Among 11 crystals of space group Cm, one with a bulk modulus of 55.40 GPa, within 1.00 GPa, was sought by calculating candidates in sequence with LAMMPS and Stillinger-Weber. The mean nearest-neighbour distance of each candidate is known from earlier calculations and is listed in the following table.

```
candidate      mean nearest-neighbour distance (Å)
ZnCd4HgTe3Se3                               2.6359
ZnHg3Se4                                    2.5462
Zn4Cd2Te3S3                                 2.4743
Cd3Hg2Te4S                                  2.6919
Cd2Hg6SeS7                                  2.5363
ZnCd4Te5                                    2.7414
Zn2HgSeS2                                   2.4063
ZnCd4HgS6                                   2.4659
Cd6HgTe6Se                                  2.7499
ZnHg3Te2S2                                  2.5350
Hg4SeS3                                     2.5471
```

Among crystals of space group Cm, a larger mean nearest-neighbour distance has mostly gone with a lower bulk modulus in earlier results. This guided the choice of candidates.

A first calculation for ZnHg3Te2S2 gave 60.57 GPa.

This is too high, so I turned to a crystal with a larger mean nearest-neighbour distance: ZnHg3Se4, whose mean nearest-neighbour distance is 2.5462 Å. It gave 55.64 GPa.

With this result inside the tolerance, this crystal is the one sought, found after two runs.